**Screening point defects in crystals that contain nitrogen for a given defect formation energy**

Using VASP 6.6.1 with PBE, we calculate the defect formation energy of 11 point defects in crystals that contain nitrogen one by one until one comes to 1.75 eV, within 0.30 eV.

Below is the maximum shift of a host atom of each candidate, as obtained in earlier calculations.

| candidate | crystal structure | defect | max. shift of a host atom (Å) |
|---|---|---|---|
| Si3Ge3N8 | P-6 | Si vacancy, cell of 27 atoms | 0.253 |
| SiGe5N8 | I-4 | N vacancy (next to 3 Ge), cell of 27 atoms | 0.189 |
| Ti3CN2 | P-3m1 | Ti vacancy (next to 6 N), cell of 23 atoms | 0.080 |
| AlGa2N3 | P3m1 | Al vacancy (site 1 of 2), cell of 35 atoms | 0.291 |
| ZrTi2N3 | P-3m1 | N vacancy (next to 6 Ti), cell of 23 atoms | 0.074 |
| ZnIn6GeN8 | P3m1 | N vacancy (site 2 of 4), cell of 31 atoms | 0.050 |
| Zr5HfN6 | P-6m2 | Zr vacancy (site 1 of 3), cell of 35 atoms | 0.141 |
| Ti2CN | R-3m | C vacancy, cell of 27 atoms | 0.114 |
| YSc2InN4 | I-4m2 | N vacancy (next to 1 In, 3 Sc and 2 Y), cell of 31 atoms | 0.183 |
| GaInAsN | R3m | As-on-Ga antisite, cell of 28 atoms | 0.065 |
| Al2GaN3 | P3m1 | N vacancy (site 5 of 6), cell of 47 atoms | 0.074 |

The choice is guided by earlier results for point defects in crystals that contain nitrogen: where the maximum shift of a host atom is larger, the defect formation energy is mostly higher as well.

Starting with the Si vacancy in Si3Ge3N8, we obtain 11.16 eV.

To bring the value down, the next candidate has a smaller maximum shift of a host atom. This is the N vacancy in ZnIn6GeN8 at 0.050 Å, giving 1.73 eV.

The N vacancy in ZnIn6GeN8 meets the target with 1.73 eV, after two runs.